Among 13 crystals that contain germanium, we look for one with a band gap of 4.14 eV, within 0.10 eV. The band gap is calculated for one candidate at a time with HSE06@PBE in GPAW 26.7.0. The crystal structures used here had been relaxed beforehand with a different method, PBEsol. The mean atomic mass needs no new calculation, since it is known for every candidate. Here it is.

| candidate | structure | mean atomic mass (u) |
|---|---|---|
| GeSnO4 | Pmmm | 42.56 |
| ZrSi4GeN8 | Pm | 27.73 |
| HfGe3O8 | Cmmm | 43.70 |
| Cs2GePbBr6 | Fm-3m | 102.51 |
| Sr2Ca2SiGe | Pmn2_1 | 59.35 |
| Si5GeN8 | Pm | 23.22 |
| Ge2SiN4 | Cc | 32.77 |
| CdGe2SnN4 | Cm | 54.05 |
| Ge5Te2Se2S | Cm | 80.84 |
| ZnBeGeSnP4 | I-4 | 48.70 |
| TaInGe2O6 | P4/mmm | 53.70 |
| Si7Ge4Sn | Cm | 50.49 |
| BaGaGeH | P3m1 | 70.17 |

Earlier results for crystals that contain germanium show that those with a higher mean atomic mass mostly have a smaller band gap. This trend guides the choice among the candidates. We start with Cs2GePbBr6. Its band gap is 1.45 eV. Too low, so we move to a lower mean atomic mass. The choice is BaGaGeH, whose mean atomic mass is 70.17 u, and its result is 0.60 eV. The rule of thumb does not hold for BaGaGeH, whose result moved away from the target. Other things besides the mean atomic mass matter, so the search continues. Since the value falls short, the search moves to Si5GeN8, whose mean atomic mass of 23.22 u is lower. It gives 5.60 eV. Following a straight line through the latest pair of results gives a mean atomic mass of about 36.93 u. At 32.77 u, Ge2SiN4 is the closest candidate left, and it gives 4.10 eV. With this, the target of 4.14 eV is met within the tolerance, and the search among the crystals is over.